The task is to find, among 11 crystals that contain cadmium, a crystal whose band gap is 2.2 eV, allowing a deviation of 0.1 eV. We calculate the candidates one after another with PBE+D3(BJ) in SIESTA 5.4.2.

The following table gives the formation energy for every candidate. These values were obtained in earlier calculations.

```
candidate     structure  formation energy (eV/atom)
CdHgS2             P3m1                     -0.5046
Mg2Zn2Cd2S5O         Cm                     -1.0921
Cd7Se6S            Imm2                     -0.5562
Cd2SiGeO6            R3                     -1.7485
Cs2CdCl2F2       I4/mmm                     -2.2702
ZnCdGeO4           Pmma                     -1.4075
Zn5CdHg2S8           Pm                     -0.7937
Cd2TeSe             R3m                     -0.3424
Cs2CdCl4         I4/mmm                     -1.9691
Mg4CdSe5            R3m                     -1.1108
CdHg5S6              Pm                     -0.4200
```

To choose among the candidates, we can draw on earlier results for crystals that contain cadmium. In these, crystals with a higher formation energy mostly have a smaller band gap.

A first calculation is made for Cd2TeSe. The result is 0.3 eV.

Because this is too low, the next run is for ZnCdGeO4, a crystal with a lower formation energy (-1.4075 eV/atom). It yields 0.6 eV.

The result lies below the target. We therefore turn to Cs2CdCl2F2, which has a lower formation energy of -2.2702 eV/atom, and obtain 3.6 eV.

If we draw a straight line through the last two results, we expect the target near a formation energy of -1.8676 eV/atom. The closest remaining crystal is Cs2CdCl4 (-1.9691 eV/atom), which yields 3.3 eV.

Since the value is too high, the next candidate should have a higher formation energy. We take Cd2SiGeO6 (-1.7485 eV/atom) and find 1.9 eV.

At this point the search has no crystal to propose. With 2.2 eV as the goal, the results so far and the rule we followed indicate a formation energy between -1.9691 eV/atom and -1.7485 eV/atom for the wanted crystal. None of the remaining candidates has a value in that range. For reference, the closest result was that of Cd2SiGeO6, at 1.9 eV.